Candidate crystals that contain aluminium for a prescribed band gap

Among 9 crystals that contain aluminium, the aim is to find one with a band gap of 5.1 eV, within 0.1 eV. The band gap is calculated with r2SCAN+D4 in the unnamed code, one candidate at a time. The formation energy of every candidate is known from earlier calculations. The following table collects these values.

```
candidate,formation energy (eV/atom)
AlCuS2 (P6_3/mmc),-0.89
Al2In3P5 (I-4m2),-0.50
NaAlO2 (R-3m),-2.82
AlGa2Cd3Bi3Te3 (Cm),-0.25
Al6SbAs3P2 (Cm),-0.56
AlGaO3 (R-3),-2.74
NaAl3Ag2O6 (C2/m),-2.32
AlAgS2 (P6_3/mmc),-0.92
Al2AsP (R3m),-0.67
```

Earlier results for crystals that contain aluminium show that the formation energy and the band gap mostly move in opposite directions. This trend guides the choice of candidates. The first candidate is Al6SbAs3P2. Its band gap comes out as 1.8 eV. Since the result is too low, a candidate with a lower formation energy is chosen. NaAl3Ag2O6 has a formation energy of -2.32 eV/atom and gives 2.0 eV. The result is below the target. Moving to a lower formation energy leads to NaAlO2, whose formation energy is -2.82 eV/atom. The calculation gives 6.0 eV. The last two results define a straight line that meets the target at a formation energy near -2.71 eV/atom. The candidate AlGaO3, with -2.74 eV/atom, comes closest. The calculation gives 5.1 eV. With this result the sought crystal is found. The search is complete.